# Locating a prescribed minimum direct gap within a set of crystals of space group R3c that contain oxygen

Which of 10 crystals of space group R3c that contain oxygen has a minimum direct gap of 4.6 eV, within 0.1 eV? Calculations with HSE06@PBE in GPAW are run for one candidate at a time. Before these calculations, all structures had been relaxed with PBEsol. The candidates and their known mean atomic masses are listed below.

| candidate | mean atomic mass (u) |
|---|---|
| GaBiO3 | 65.3 |
| ZnGeO3 | 37.2 |
| ZrZnO3 | 40.9 |
| HfCdO3 | 67.8 |
| LiBiO3 | 52.8 |
| LiNbO3 | 29.6 |
| ZnSnO3 | 46.4 |
| NaNbO3 | 32.8 |
| ZnSiO3 | 28.3 |
| Ag3PO3 | 57.5 |

Among crystals of space group R3c that contain oxygen, a higher mean atomic mass mostly goes with a smaller value of the minimum direct gap, according to earlier results. The search uses this relation.

The first candidate is Ag3PO3. Its minimum direct gap comes out as 2.4 eV. Too low a value calls for a lower mean atomic mass. The candidate NaNbO3, with 32.8 u, is calculated next and gives 4.6 eV. It meets the target of 4.6 eV within the tolerance. The search ends after two runs.